**Searching crystals that contain aluminium for a target density**

Among 12 crystals that contain aluminium, which one comes to a density of 2.6 g/cm³, within 0.3 g/cm³? To find out, PET-OMat-S calculations are run in UPET 0.3.1, one crystal at a time. We already have the mean atomic mass for all candidates, as listed here.

| candidate | structure | mean atomic mass (u) |
|---|---|---|
| Al2CoPt | P2_1 | 77 |
| NdAlO3 | R-3c | 44 |
| Al3CdPd2 | Fmm2 | 68 |
| AlF3 | R-3c | 21 |
| AlCdAsSe | R3m | 73 |
| AlNi2Cu | P3m1 | 52 |
| NaAlO2 | R-3m | 20 |
| AlNi | P4/nmm | 43 |
| Ti3Al11W2 | P4mm | 51 |
| AlPt3 | Cu3Au type | 153 |
| AlCoCu | Pmmm | 50 |
| Al2B2PN3 | Cm | 19 |

The choice is guided by a trend seen earlier for crystals that contain aluminium. Those with a higher mean atomic mass mostly show a higher density.

First calculated: Ti3Al11W2, giving 5.4 g/cm³. Too high, so a lower mean atomic mass is wanted next. AlF3, with 21 u, gives 3.0 g/cm³. The result is too high. We move to a crystal with a lower mean atomic mass, Al2B2PN3 (19 u), which gives 2.8 g/cm³. That matches the target 2.6 g/cm³ within the tolerance, and the search ends after three runs.